Calculations with PBEsol in VASP 6.6.1, made for one candidate at a time, are used to identify which of 13 oxygen vacancies has a defect formation energy of 5.04 eV, within 0.20 eV.

The following table lists the maximum shift of a host atom of each candidate, known from earlier calculations.

\begin{tabular}{lrrr}
\hline
candidate & crystal structure & defect & max. shift of a host atom (Å) \\
\hline
AlGaIn2O6 & R3 & O vacancy (next to 1 Al and 1 Ga), cell of 39 atoms & 0.25 \\
ZnCdO2 & P-4m2 & O vacancy, −2.4\% biaxial strain in the (001) plane, cell of 31 atoms & 0.34 \\
Ba3TiAl2O8 & Cm & O vacancy (site 8 of 8), cell of 27 atoms & 0.11 \\
AlHO2 & Pmn2\_1 & O vacancy (site 2 of 2), cell of 31 atoms & 1.18 \\
LuNbO4 & P2/c & O vacancy (4-fold site), cell of 23 atoms & 0.10 \\
MgSiO3 & C2/m & O vacancy (next to 1 Mg and 2 Si), cell of 29 atoms & 0.10 \\
CsP2H5O8 & P-1 & O vacancy (site 7 of 8), cell of 31 atoms & 1.13 \\
Mg2SiO4 & Pbam & O vacancy (3-fold site), cell of 27 atoms & 0.07 \\
TiO2 & Fd-3m & O vacancy, cell of 23 atoms & 0.15 \\
ZrHf3O8 & I-42m & O vacancy (4-fold site), cell of 23 atoms & 0.09 \\
ScBiSO2 & P-6m2 & O vacancy (4-fold site), cell of 29 atoms & 0.12 \\
Mg2ZrO4 & Imma & O vacancy (next to 2 Mg and 2 Zr), cell of 27 atoms & 0.12 \\
Si3GeO8 & P-4 & O vacancy (next to 1 Ge and 1 Si), cell of 23 atoms & 0.75 \\
\hline
\end{tabular}

Previous results show a trend within oxygen vacancies: a larger maximum shift of a host atom mostly goes with a lower defect formation energy. The search uses this to choose.

1. As a starting point, the O vacancy in MgSiO3 is calculated, giving a defect formation energy of 6.62 eV.
2. The value is above the target. Moving to a larger maximum shift of a host atom, the search turns to the O vacancy in AlGaIn2O6 (0.25 Å), which gives 4.97 eV.

Since its value falls within the tolerance, this crystal is the one sought.